# Selection of crystals that contain gallium with a given effective electron mass

Which of 11 crystals that contain gallium has an effective electron mass of 0.168 mₑ, within 0.010 mₑ? The effective electron mass is calculated with PBE in VASP, one candidate at a time.

For each candidate, the minimum direct gap from earlier calculations is given in the table.

```
candidate    structure  minimum direct gap (eV)
GaIn5P6             Pm                    0.475
AlGa2N3          P-3m1                    2.388
GaInO3             R3c                    1.518
Al2Ga4As3P3      P-4m2                    1.178
Al2GaBAs4           Pm                    0.417
GaSbO4          P3_121                    2.185
GaCuSiO4            Cc                    1.020
GaAlSb2         Pmc2_1                    0.353
GaAlN2             R3m                    2.523
Al5GaAs6          P3m1                    1.167
Ga3InN4          P-6m2                    0.746
```

Among crystals that contain gallium, a larger minimum direct gap has mostly gone with a larger effective electron mass in earlier results, and the search uses this as a guide.

The first candidate is GaSbO4, with an effective electron mass of 0.406 mₑ. Above the target, the search moves to a smaller minimum direct gap and takes Al2Ga4As3P3 (1.178 eV). This gives 0.095 mₑ. A straight line through the last two results puts the target at a minimum direct gap of about 1.414 eV. Of the remaining candidates, GaInO3 comes nearest (1.518 eV) and gives 0.165 mₑ. This result lies within the tolerance, so this crystal is the one looked for.